**Searching films that contain magnesium for a crystal with a given ionisation energy**

Target: an ionisation energy of 4.91 eV, within 0.10 eV, among 14 films that contain magnesium. Each candidate is calculated with LDA in CP2K 2026.2, one after the other. Before these calculations, all structures had been relaxed with PBE.

The table below collects the band gap of all candidates, as obtained in earlier calculations.

| candidate | crystal structure | film | band gap (eV) |
|---|---|---|---|
| MgGeO3(001) | C2/m | 17.8 Å | 2.12 |
| MgSiO3(001) | C2/m | 22.2 Å | 2.43 |
| MgZnTe2(110) | Pmc2_1 | 3.9 Å | 2.42 |
| MgZn3SeS3(11-20) | R3m | 3.9 Å | 2.92 |
| MgGeN2(010) | Pna2_1 | 16.6 Å | 2.08 |
| MgCdSe2(11-20) | P3m1 | 6.5 Å | 2.05 |
| MgZnSe2(11-20) | R3m | 8.3 Å | 2.05 |
| Mg2ZnO3(001) | Immm | 13.6 Å | 1.23 |
| K2MgMnF6(110) | C2/m | 6.2 Å | 2.12 |
| MgSnN2(11-20) | P-6m2 | 3.7 Å | 0.28 |
| MgSiN2(11-20) | P3m1 | 4.7 Å | 1.49 |
| MgZnF4(100) | P-42_1m | 4.7 Å | 4.55 |
| MgZnO2(11-20) | R3m | 6.5 Å | 1.88 |
| MgTe(10-10) | wurtzite | 12.0 Å | 2.23 |

The choice of candidate follows a trend from earlier results for films that contain magnesium: where the band gap is larger, the ionisation energy is mostly higher as well.

The search starts with MgSiO3(001), which gives 6.40 eV. Too high. The next candidate, Mg2ZnO3(001), has a smaller band gap of 1.23 eV and gives 4.57 eV. The last two results define a straight line that meets the target at a band gap of about 1.45 eV. The nearest remaining candidate, MgSiN2(11-20) at 1.49 eV, yields 5.51 eV. Result of the search: no match. Over three runs, the computed values together with the search rule have placed the expected band gap between 1.23 eV and 1.49 eV, and no untried candidate is in that range. The closest value obtained is 4.57 eV for Mg2ZnO3(001).